Goal: find the biaxial strain in the (111) plane at which the maximum zone-centre phonon frequency without LO shift of Mg2OsH6 (Fm-3m) is 2381.6 cm⁻¹, give or take 8.0 cm⁻¹. The calculations are done with SevenNet-0 in SevenNet. Runs can only be done at the following settings: -1, 0, +1 and +2 %.

We start at +1 % and get 2442.6 cm⁻¹. That is too high, and from one run we cannot tell which way to go, so the second run is at -1 %. It gives 2549.5 cm⁻¹. A linear estimate from the last two runs gives about +2.1 %. The nearest setting we can use is +2 %, and it gives 2384.1 cm⁻¹. The target of 2381.6 cm⁻¹ is met within the tolerance, and the search ends here.